Among 10 bismuth-doped crystals, we want one whose change in volume per atom comes to 3.318 %, within 0.200 %. The calculations use PET-OMAD-S in UPET 0.3.1, one candidate at a time.

Each candidate's distance to the site's neighbours is known from earlier calculations, as shown in this table:

| candidate | crystal structure | defect | mean distance to neighbours (Å) |
|---|---|---|---|
| WMoN2 | Pmm2 | Bi-doped, cell of 32 atoms | 2.41 |
| Si5Ge6Sn | Pmm2 | Bi-doped, cell of 24 atoms | 2.76 |
| Zr3Tl | Pm-3n | Bi-doped, cell of 32 atoms | 3.13 |
| In4Sn3Pb | I-42m | Bi-doped, cell of 32 atoms | 3.14 |
| CdSbS2Br | C2/m | Bi-doped, cell of 30 atoms | 2.82 |
| PdPtS2 | Pmm2 | Bi-doped, cell of 24 atoms | 2.69 |
| Si4GeC3 | Cmm2 | Bi-doped, −3% biaxial strain in the (110) plane, cell of 32 atoms | 2.39 |
| TaNbP2 | Pmm2 | Bi-doped, cell of 32 atoms | 2.71 |
| TiTaCN | R3m | Bi-doped, cell of 52 atoms | 2.32 |
| ZnSnTeSe | R3m | Bi-doped, cell of 28 atoms | 3.01 |

We can use a trend seen in earlier results for bismuth-doped crystals. Those with a larger distance to the site's neighbours mostly have a smaller change in volume per atom, which tells us where to look.

We begin with Bi-doped CdSbS2Br, and the result is 2.414 %.

Since the result is too low, the next candidate should have a smaller distance to the site's neighbours. We take Bi-doped PdPtS2 (2.69 Å) and get 4.525 %.

With a straight line through the last two results, the target should be at a distance to the site's neighbours of about 2.76 Å. Nearest to that among the rest is Bi-doped Si5Ge6Sn, at 2.76 Å, which gives 3.072 %.

The linear estimate from the last two results is a distance to the site's neighbours of about 2.75 Å. Among those left, Bi-doped TaNbP2 is nearest at 2.71 Å, and its result is 3.271 %.

This crystal matches the target of 3.318 %, so we are done after four runs.